**Finding the biaxial strain in the (001) plane at which Cr3Ge (Pm-3n) reaches a target mean nearest-neighbour distance**

In this protocol the biaxial strain in the (001) plane is varied until the mean nearest-neighbour distance of Cr3Ge (Pm-3n), calculated with PBE in VASP 6.6.1, matches 2.362 Å within 0.001 Å. The setup permits computations at -2, -1, 0, +1 and +2 %, and no further settings are included in the series.

Starting at 0 %, we obtain 2.358 Å.
As the current result is too low and stretching a crystal usually moves its atoms apart, the search continues on the side this indicates, with +1 %. That run gives 2.362 Å.
Since this falls inside the tolerance, the search ends, after two runs in total.